Goal: a mean nearest-neighbour distance of 2.6842 Å for Cd6Te3Se2S (Cm), within 0.0007 Å, by choice of biaxial strain in the (001) plane. The runs are done with PBE in Quantum ESPRESSO. The choice of settings is limited to -2.25, -1.5, -0.75 and 0 %.

The search begins at 0 %, with a result of 2.6993 Å. So far the result is too high. We know that stretching a crystal usually moves its atoms apart. This points to −0.75 % as the next setting, which gives 2.6944 Å. From the last two runs, a linear estimate gives roughly −2.31 %. The nearest setting is −2.25 %, with a result of 2.6846 Å. This meets the target of 2.6842 Å within the tolerance, and the search stops.